The density of 8 crystals that contain aluminium is calculated one candidate after another with MACE-MPA-0 in MACE, until one is within 0.2 g/cm³ of 4.3 g/cm³. Each candidate is listed below with its known mean atomic mass.

```
candidate,structure,mean atomic mass (u)
Al2CuRu,Cmme,54.6
Al6GaP7,R3m,32.0
Al3Cu2Pt,Fmm2,67.2
Al3InAs2N2,P3m1,46.7
Al2GaBAs4,P-42m,54.3
Al5GaP6,Pmm2,32.5
AlGa3S6,R3,42.9
Al2Ga3InP6,C2,47.0
```

Among crystals that contain aluminium, a higher mean atomic mass has mostly gone together with a higher density in earlier results, and the choice was made accordingly. The first candidate is Al6GaP7, with a density of 2.6 g/cm³. Because the result is too low, AlGa3S6 is calculated next, as its mean atomic mass of 42.9 u is higher. It gives 3.8 g/cm³. From the last two results, a linear estimate gives roughly 47.4 u for the mean atomic mass. The candidate left that comes nearest is Al2Ga3InP6 (47.0 u). It gives 3.6 g/cm³. For Al2Ga3InP6, the result moved away from the target despite the rule of thumb. This indicates that mean atomic mass alone is not decisive. Since the value is too low, the next candidate should have a higher mean atomic mass. Al2GaBAs4 (54.3 u) is chosen and gives 4.3 g/cm³. This crystal is therefore the one that was looked for.